Calculations with r2SCAN in VASP are used to find at which pressure the lattice parameter c of Y2GaInO6 (R3) equals 14.256 Å, within 0.040 Å. Calculations are available only at 0, 4, 8, 12 and 16 GPa.

The first run, at 0 GPa, gives 14.621 Å. The value found up to this point is too high. Pressure usually shortens the lattice parameters, so the search moves to 8 GPa, where the result is 14.261 Å. Since the value is now within the tolerance, no further runs are needed. The search took two runs in all.